### Screening crystals that contain rubidium for a target mean nearest-neighbour distance

Among 11 crystals that contain rubidium, we search for one with a mean nearest-neighbour distance of 2.91 Å, within 0.05 Å. Candidates are calculated one at a time with WC in Quantum ESPRESSO 7.5. For all candidates, the mean atomic mass is known beforehand:

```
candidate	mean atomic mass (u)
Rb2TaNbO6 (Fm-3m)	54.1
RbLaTi2O6 (P4/mmm)	41.6
Rb2LaAgCl6 (Fm-3m)	63.0
Rb2S (antifluorite)	67.7
RbAlO2 (Fd-3m)	36.1
Rb2Se (antifluorite)	83.3
RbLaHf2O6 (P4/mmm)	67.7
Cs2RbAgF6 (Fm-3m)	57.3
RbBr (rock salt)	82.7
Rb2O (antifluorite)	62.3
Rb2Te (antifluorite)	99.5
```

Earlier results for crystals that contain rubidium show that those with a higher mean atomic mass mostly have a larger mean nearest-neighbour distance, which guides the choice. The first candidate is Rb2TaNbO6, with a mean nearest-neighbour distance of 2.18 Å. This is too low, so a crystal with a higher mean atomic mass is next: RbBr, at 82.7 u. It gives 3.43 Å. Since the value exceeds the target, Rb2S follows, with a lower mean atomic mass (67.7 u) and a result of 3.33 Å. To lower the result, Cs2RbAgF6 is chosen for its lower mean atomic mass of 57.3 u. It gives 2.38 Å. Linear estimation from the last two results suggests a mean atomic mass near 63.1 u. Among the remaining crystals, Rb2LaAgCl6 with 63.0 u is closest and gives 2.90 Å. With the target of 2.91 Å met within tolerance, this crystal ends the search. In total, five runs were made.